TiO2 (I4_1/amd): finding the thickness of a film with (001) faces that gives a chosen minimum direct gap

We want to find the thickness of a film with (001) faces at which TiO2 (I4_1/amd) has a minimum direct gap of 1.81 eV, allowing a tolerance of 0.01 eV. The calculations use PBEsol in GPAW 26.7.0. Only the settings 7.2, 12, 16.7 and 21.5 Å were available for the runs.

Starting at 7.2 Å, we obtain 1.92 eV.

Since the value from the first run is too high and that run already used the end of the range, every remaining candidate lies on one side. The next candidate, 16.7 Å, gives 1.78 eV.

The target is enclosed by the runs at 7.2 Å and 16.7 Å. A run at 12 Å, between these two, yields 1.81 eV.

Since this matches the target of 1.81 eV within the tolerance, no further runs are needed.